For BiSb (P2_1/m), the lattice parameter b depends on the share of Bi replaced by Pb. Runs with PBE in VASP 6.6.1 are used to find where it equals 4.4852 Å, within 0.0040 Å. The settings open to calculation are 0, 6.25, 12.5 and 25 %.

The search starts at 6.25 %, where the value is 4.4579 Å.

The value falls short of the target. To learn the direction, we try 12.5 %, which gives 4.4483 Å.

The last step went the wrong way. The next run is on the other side, at 0 %, and gives 4.4852 Å.

The result falls within the tolerance around the target. The search is complete after three runs.

The runs discussed so far are summarised in the table below, in the sequence in which they were performed.

\begin{tabular}{lr}
\hline
share replaced (\%) & b (Å) \\
\hline
6.25 & 4.4579 \\
12.5 & 4.4483 \\
0 & 4.4852 \\
\hline
\end{tabular}